# Adjustment of biaxial strain in the (001) plane toward a set strain normal to the plane for Fe2GeS4 (spinel)

The target was a strain normal to the plane of 0.86 % for Fe2GeS4 (spinel), within 0.20 %, reached by varying the biaxial strain in the (001) plane. The calculations used PBEsol in GPAW 26.7.0. Runs were possible only at -1.6, -0.8, +0.8 and +1.6 %.

Run 1 was made at +1.6 % and gave -1.52 %. The value so far was too low. Since a crystal that is stretched in a plane usually gets thinner across it, the next run used +0.8 %, which gave -0.76 %. A straight line through the two latest runs gave about -0.91 % for the target, so the next run was at -0.8 %, the closest available. It gave 0.77 %. The tolerance was met at this point, and the search for 0.86 % was complete.

The runs were carried out in the following order.

| strain (%) | normal strain (%) |
|---|---|
| 1.6 | -1.52 |
| 0.8 | -0.76 |
| -0.8 | 0.77 |